The aim is to find the pressure at which the lattice parameter b of GaB5Sb3N3 (C2) reaches 5.013 Å, within 0.003 Å. This is determined from PBE+D3(BJ) calculations in VASP 6.6.1. Results can be obtained for 0, 1.5, 3 and 6 GPa, and for no setting in between or beyond.

A first run at 0 GPa yields 5.068 Å.

The next run uses 3 GPa and gives 5.038 Å. It was chosen because the value so far is too high and pressure usually shortens the lattice parameters.

From a straight line through the two latest points, the target lies at about 5.5 GPa. At 6 GPa, the nearest setting, the result is 5.015 Å.

The result lies close enough to the target of 5.013 Å, so no further run is needed.

The table below lists all runs described above in the order they were performed.

| pressure (GPa) | b (Å) |
|---|---|
| 0 | 5.068 |
| 3 | 5.038 |
| 6 | 5.015 |